**Strain along [100] under uniaxial stress and the uniaxial stress of CoW2B2 (Immm)**

Target: a uniaxial stress of -3.6 GPa within 0.4 GPa for CoW2B2 (Immm). Variable: strain along [100] under uniaxial stress. Calculations: PBEsol, VASP. Only the settings -1, -0.5, +0.5 and +1 % are available for calculation.

Starting at +1 %: 4.3 GPa. Result so far: too high. Known relation: more stretching needs more tensile stress. Next setting accordingly: -0.5 %. Value: -2.2 GPa. The last two runs, joined by a straight line, put the target near -0.82 %. Run at -1 %, the closest available: -4.4 GPa. Between -1 % and -0.5 % there is no further setting, and the target of -3.6 GPa lies between their results. Neither result is within the tolerance. The best available is -1 %, which gives -4.4 GPa. Interpolating linearly gives an estimate of about -0.82 % for the target.